Question: at which biaxial strain in the (0001) plane does the density of Pt2SnS6 (P-3m1) reach 6.755 g/cm³, within 0.008 g/cm³? Calculations with PET-OMat-S+D3(BJ) in UPET are used to answer it. Only the following settings can be checked: -2, -1, 0, +1 and +2 %.

First, at +1 %: 6.787 g/cm³. So far the value is too high, and stretching a crystal usually lowers its density. On that basis +2 % is next. Outcome: 6.753 g/cm³. The result meets the target (6.755 g/cm³) within tolerance. Search complete. For reference, interpolation gives about +1.94 % as the setting for exactly 6.755 g/cm³.